BaTiO3 (R3m): choosing the biaxial strain in the (0001) plane to reach a given in-plane stress

At what biaxial strain in the (0001) plane does the in-plane stress of BaTiO3 (R3m) come to -3.108 GPa, within 0.600 GPa? Calculations with MACE-MPA-0 in MACE 0.3.16 provide the answer. I could run the calculations only at the following settings: -2, -1, +1 and +2 %.

A first run at +2 % resulted in 5.004 GPa.

It is known that more stretching needs more tensile stress. Because the current value was too high, this pointed to -1 % as the next setting, and the run there gave -3.092 GPa.

This is within the tolerance, so the search ended there after two runs.